# Searching among crystals that contain yttrium for a chosen elastic constant C44

We look for a crystal with an elastic constant C44 of 38.0 GPa, within 5.0 GPa, among 16 crystals that contain yttrium. Each candidate is calculated separately with PET-OMAD-S, using UPET.

Previous calculations supply the volume per atom of all candidates, as shown in the table below.

```
candidate         structure  volume per atom (Å³)
YSc4N5                 R-3m                  11.8
Y4Pd4SiBi              P4/m                  21.0
YAlRh3     cubic perovskite                  17.6
YPd2Pb              Heusler                  19.5
YPd2Si2              I4/mmm                  16.6
Y5Bi3              P6_3/mcm                  28.1
LuYIn6               P4/mmm                  23.5
YGaIn2N4             I4/mmm                  12.4
YPb3             Cu3Au type                  27.8
YSc2InN4             I4/mmm                  12.4
Y3Mg2In               P-3m1                  26.0
YF3               ReO3 type                  20.3
Y2Sc2GaN5            I4/mmm                  12.3
YNi2B2C              I4/mmm                  10.6
LuYCo6B4             P6/mmm                  10.4
YSc4N5               I4/mmm                  11.8
```

Previous work on crystals that contain yttrium indicates that a larger volume per atom usually accompanies a lower elastic constant C44. This relation helps decide which candidate to try next.

For YF3, the first candidate, the result is 9.4 GPa. Since the last result is too low, YPd2Si2 is chosen next for its smaller volume per atom of 16.6 Å³. The calculation gives 71.7 GPa. A straight line through the last two results puts the target at a volume per atom of about 18.6 Å³. Of the crystals left, YPd2Pb comes nearest (19.5 Å³), and it gives 39.0 GPa. This crystal meets the requirement, and the search is complete after three runs.